**Screening of crystals that contain yttrium with respect to transverse speed of sound**

For a set of 10 crystals that contain yttrium, a candidate with a transverse speed of sound of 2.361 km/s, within 0.100 km/s, was sought. The calculations were performed with MACE and MACE-MPA-0+D3(BJ), one candidate at a time. For each candidate, the mean atomic mass is already known and is given in the table below.

| candidate | structure | mean atomic mass (u) |
|---|---|---|
| Y2Sc3AlN6 | Cm | 35.31 |
| Y2InN3 | C2/m | 55.78 |
| Y2Sc9GaN12 | C2/m | 34.18 |
| YAlN2 | P-4m2 | 35.98 |
| NaLiY2S4 | P-1 | 42.00 |
| YAl2InO6 | Cm | 35.37 |
| YScAl2O6 | R3 | 28.38 |
| YGaO3 | R32 | 41.33 |
| Y4As2S3 | P-6m2 | 66.85 |
| Y2Al3GaN6 | Cm | 34.38 |

For crystals that contain yttrium, earlier results indicate that the transverse speed of sound is mostly lower when the mean atomic mass is higher. This relation was applied in selecting the candidates. For YGaO3, the first candidate, the transverse speed of sound was calculated as 3.339 km/s. The value being above the target, the next candidate was Y2InN3, which has a higher mean atomic mass (55.78 u). It gave 3.814 km/s. Contrary to expectation, the value obtained for Y2InN3 lies further from the target, showing that the mean atomic mass alone does not govern the outcome. The search was continued. A crystal with a higher mean atomic mass was required, since the result was too high. For Y4As2S3, with 66.85 u, the calculation yielded 2.427 km/s. With this value, the crystal sought was found, and no further candidates were examined.